## Finding the strain along [010] under uniaxial stress that gives ZrSi2N4 (Pm) a wanted band gap

For ZrSi2N4 (Pm), we look for the strain along [010] under uniaxial stress that brings the band gap to 1.91 eV, within 0.02 eV. Each setting is calculated with PBE, using the unnamed plane-wave code. Only the following settings can be run: -3.6, -2.4, -1.2 and 0 %.

At 0 % the result is 2.14 eV.
First run: extreme setting, value too high. Only the settings on one side remain, so -2.4 % comes next. Result: 1.90 eV.
With this, the target 1.91 eV is met within the tolerance. The search is complete.
An interpolation of the runs gives about -2.30 % for exactly 1.91 eV.